## Searching among crystals that contain germanium for a crystal with a chosen bulk modulus

Calculations at the LDA level in SIESTA 5.4.2 are used here to find, one by one, which of 11 crystals that contain germanium has a bulk modulus of 59.39 GPa, within 7.00 GPa.

From earlier calculations, formation energy is already known for each candidate:

```
candidate      structure  formation energy (eV/atom)
GeSnO4              Cmmm                     −1.8808
HfPtGe      half-Heusler                     −1.0041
CoPtGe2             P2_1                     −0.1661
GeTeSe              P3m1                     −0.0462
HfGeO4              Cmmm                     −2.8991
Al2GeTe4            R-3m                     −0.0855
ScNbSiGeO8         I-4m2                     −2.9813
Ge2SeS              R-3m                     −0.3484
ZnGeAs2            I-42d                     −0.0698
SiGe4Sn3           P-43m                      0.0494
GeSn         zinc blende                      0.0239
```

Guiding the choice is a rule from earlier results for crystals that contain germanium: as formation energy rises, bulk modulus mostly falls. For the first candidate, HfGeO4, the bulk modulus comes out at 238.27 GPa. Since the result is too high, Ge2SeS is chosen next for its higher formation energy of −0.3484 eV/atom, and it gives 72.65 GPa. Joining the last two results by a straight line gives a formation energy of about −0.1442 eV/atom. CoPtGe2, with −0.1661 eV/atom, is nearest among those left and yields 150.89 GPa. The result for CoPtGe2 moved away from the target, against the rule of thumb, so formation energy is not all that counts. The search goes on. Since the result is above the target, SiGe4Sn3 is chosen next for its higher formation energy of 0.0494 eV/atom. Its result is 59.99 GPa. The search is complete after four runs, since this crystal meets the target.